Our goal is a volume per atom of 12.498 Å³, within 0.500 Å³, and the candidates are 11 crystals of space group P4/mmm. Each is calculated separately with PW91 using SIESTA 5.4.2.

Below, the candidates are listed together with their mean atomic mass, which is already known.

```
candidate   mean atomic mass (u)
Al2NiCu                     44.1
BaZrAl2O6                   37.9
PtRh                       149.0
Ba2TiSnO6                   53.7
Mg3CdTe3Se                  80.9
Sr2ZrTiO6                   41.0
Sr2MnFeO6                   38.2
Ba2ZrSnO6                   58.1
HgSnS2                      95.9
CaZrAl2O6                   28.1
BaCaTi2O6                   36.9
```

Earlier results for crystals of space group P4/mmm show that those with a higher mean atomic mass mostly have a larger volume per atom as well. This trend guides the choice of which candidate to try next. Taking HgSnS2 first, we obtain 22.709 Å³. That result is too high, so a crystal with a lower mean atomic mass comes next: CaZrAl2O6, whose mean atomic mass is 28.1 u. It gives 10.019 Å³. If the last two results are joined by a straight line, the target falls at a mean atomic mass of about 41.3 u. The nearest candidate still available is Sr2ZrTiO6, at 41.0 u, with a result of 13.466 Å³. Since the value lies above the target, we turn to a crystal with a lower mean atomic mass, namely BaCaTi2O6 with 36.9 u, and obtain 12.372 Å³. This is within the tolerance around the target of 12.498 Å³, so the crystal sought has been found.